We seek, among 9 crystals of space group I-42m that contain tellurium, a crystal with a density of 5.722 g/cm³ to within 0.050 g/cm³. Each candidate is calculated in turn with r2SCAN, using VASP.

For guidance we have the mean atomic mass of each candidate, which is known in advance and given in the following table.

| candidate | mean atomic mass (u) |
|---|---|
| CdCu2PbTe4 | 120 |
| Cu2HgPbTe4 | 131 |
| Hg4TeS3 | 128 |
| CdCu2SnTe4 | 109 |
| ZnCu2SiTe4 | 91 |
| CdCu2SiTe4 | 97 |
| CdCu2GeTe4 | 103 |
| In4GeP2Te | 90 |
| Cu3SbTe4 | 103 |

Among crystals of space group I-42m that contain tellurium, a higher mean atomic mass has mostly gone together with a higher density in earlier results. The search makes use of this tendency.

Taking CdCu2GeTe4 as the first candidate, we obtain a density of 5.955 g/cm³. To bring the result down, a crystal with a lower mean atomic mass is chosen, namely ZnCu2SiTe4 at 91 u, and it yields 5.706 g/cm³. That agrees with 5.722 g/cm³ within the tolerance, so this crystal is the one we were looking for.